**Finding the pressure at which Mg2GeSnO6 (R3) has a given minimum direct gap**

We want the minimum direct gap of Mg2GeSnO6 (R3) to be 4.12 eV, within 0.02 eV. The question is which pressure gives this. Calculations with r2SCAN+D3(BJ) in VASP answer it. The structures used here come from an earlier relaxation with PBEsol. A calculation is possible at 0, 2, 4 and 8 GPa, but at no other setting.

The first setting is 0 GPa. The value there is 4.04 eV.

The first run used a setting at one end of the range, and its value is too low. Only settings on one side remain. The next run uses 2 GPa. It gives 4.13 eV. The result lies within the tolerance. We are done after two runs.